## Tuning the transverse strain of Ga3InSe2S2 (P3m1) by strain along [1-100] under uniaxial stress

The aim was to find the strain along [1-100] under uniaxial stress at which Ga3InSe2S2 (P3m1) has a transverse strain of -0.362 %, to within 0.070 %, using r2SCAN+D4 calculations in the unnamed plane-wave code. Calculations are available only at -3, -1.5, +1.5 and +3 %, so the answer is limited to these settings.

The search began at +3 %, where the value is -0.697 %.

It is known that a crystal that is stretched in one direction usually shrinks across it. As the value so far is too low, the search turned to -1.5 %, where the result was 0.356 %.

A straight line through the last two runs reaches the target at about +1.6 %. The nearest available setting is +1.5 %, which gives -0.362 %.

With this the target of -0.362 % is met within the tolerance, and the search is complete.